Finding the biaxial strain in the (0001) plane that gives Nb4CN3 (P3m1) a chosen volume per atom

At what biaxial strain in the (0001) plane does the volume per atom of Nb4CN3 (P3m1) reach 13.341 Å³, to within 0.020 Å³? We answer this with calculations using r2SCAN in VASP. Only the settings -2.25, -1.5, -0.75 and 0 % are open to calculation, and no values in between can be tried.

Starting at 0 %, we find 13.608 Å³.

So far the value is too high. Physics gives a clear hint here: stretching a crystal usually gives it more volume. Following that hint, we move to -0.75 % and obtain 13.482 Å³.

A straight line through the last two runs reaches the target at about -1.59 %. The nearest setting available is -1.5 %, which gives 13.354 Å³.

This is within the tolerance, and the search ends here after three runs.